This memo covers a search through 14 crystals of three elements for a minimum direct gap of 3.00 eV, with a tolerance of 0.10 eV. I run rMS-RPBEl calculations in VASP 6.6.1 on one candidate at a time.

The candidates and their volumes per atom, taken from earlier calculations, are listed below.

| candidate | volume per atom (Å³) |
|---|---|
| SiPbO3 (cubic perovskite) | 10.440 |
| BaSnO3 (cubic perovskite) | 14.528 |
| GaBN2 (P3m1) | 8.706 |
| MgBi2O6 (C2/m) | 14.481 |
| InAgO2 (R-3m) | 15.236 |
| PbTiO3 (R3m) | 12.816 |
| ScBN2 (P3m1) | 10.477 |
| MgZnS2 (P3m1) | 21.811 |
| MgHgS2 (P3m1) | 25.049 |
| BaWO4 (I4_1/a) | 17.834 |
| Ga2AsP (P-4m2) | 21.965 |
| CdSiAs2 (I-42d) | 24.381 |
| GaAgO2 (R-3m) | 12.376 |
| TiPtGe (half-Heusler) | 17.586 |

Earlier results for crystals of three elements show that those with a larger volume per atom mostly have a smaller minimum direct gap. This relation guides the choice among the candidates.

I began with InAgO2. Its minimum direct gap comes out as 1.14 eV.

The value lies below the target, which points to a smaller volume per atom. The next candidate is GaBN2, with 8.706 Å³, and it yields 3.39 eV.

A straight line through the last two results puts the target at a volume per atom of about 9.838 Å³. Of the remaining candidates, SiPbO3 comes nearest (10.440 Å³), and it gives 3.37 eV.

Above the target, so next comes GaAgO2, whose volume per atom is larger at 12.376 Å³. It gives 1.89 eV.

A straight line through the last two points gives a target volume per atom of roughly 10.924 Å³. Among those left, ScBN2 is closest at 10.477 Å³, and its result is 2.43 eV.

I stopped the search at this point. According to the results so far and the rule that guided the selection, a suitable crystal would need a volume per atom between 10.440 Å³ and 10.477 Å³. No remaining candidate on my list meets that condition. The nearest I reached was 3.37 eV, for SiPbO3, over five runs in total.